### Screening crystals that contain magnesium by band gap

To find which of 11 crystals that contain magnesium reaches a band gap of 1.865 eV within 0.100 eV, calculations with DD-RSH-CAM in the unnamed code are made candidate by candidate. The structures used here had been relaxed beforehand with r2SCAN.

Already known for each candidate is the mean atomic mass, given in the following table.

```
candidate	structure	mean atomic mass (u)
MgCdO2	I-42d	42.18
MgHfO3	R-3	50.16
MgGeO3	Cmcm	28.99
MgZn3SeS3	R3m	49.45
MgZrN2	P3m1	35.89
MgCdSe2	I-42d	73.66
MgCdS2	I-42d	50.21
MgTi2PbO6	Pmm2	42.32
MgZnGaAgS4	I-4	49.44
MgSiAs2	I-42d	50.56
MgCdTe2	I-42d	97.98
```

Since earlier results for crystals that contain magnesium show a higher mean atomic mass mostly going with a smaller band gap, the candidates are chosen accordingly. Calculated first, MgZn3SeS3 gives 3.870 eV. Since the result is too high, the next candidate has a higher mean atomic mass. This is MgSiAs2, at 50.56 u, and it gives 1.860 eV. The crystal thus meets the target within the tolerance, and the search ended.